## A target ionisation energy among films with (010) faces that contain sulfur

This section looks for a crystal among 13 films with (010) faces that contain sulfur whose ionisation energy is 6.236 eV, give or take 0.050 eV. Candidates are calculated one by one with LDA in Quantum ESPRESSO 7.5.

The table below summarizes what earlier calculations give for the band gap of each candidate.

| candidate | crystal structure | film | band gap (eV) |
|---|---|---|---|
| MgZn2S3(010) | Cc | 17.2 Å | 2.5 |
| Pt3Se4S2(010) | Cm | 3.7 Å | 0.2 |
| PdPtSe2S2(010) | P2_1/c | 5.6 Å | 0.2 |
| Zn3SeS2(010) | Cc | 5.7 Å | 2.1 |
| ZnCd2SeS2(010) | Cm | 6.0 Å | 1.7 |
| Na2SO4(010) | Fddd | 4.8 Å | 4.7 |
| PdS2(010) | Pbca | 5.6 Å | 0.6 |
| La2S3(010) | Pnma | 6.1 Å | 1.7 |
| ZrPbS3(010) | Pnma | 5.6 Å | 1.4 |
| Mg2CdHg2Te3S2(010) | Cm | 4.4 Å | 2.0 |
| ZnCd2Te2S(010) | Imm2 | 8.6 Å | 0.9 |
| Pb2SeS(010) | C2/m | 4.2 Å | 1.5 |
| Sb4Te3S3(010) | C2/m | 8.1 Å | 0.8 |

Earlier work on films with (010) faces that contain sulfur suggests a helpful rule for them: where the band gap is larger, the ionisation energy is mostly higher as well. This guides the choice.

Our first calculation, for Mg2CdHg2Te3S2(010), yields 5.864 eV.

Too low, so a larger band gap is called for. The next choice is MgZn2S3(010), at 2.5 eV, and it yields 6.215 eV.

So this crystal is the one sought, found in two runs.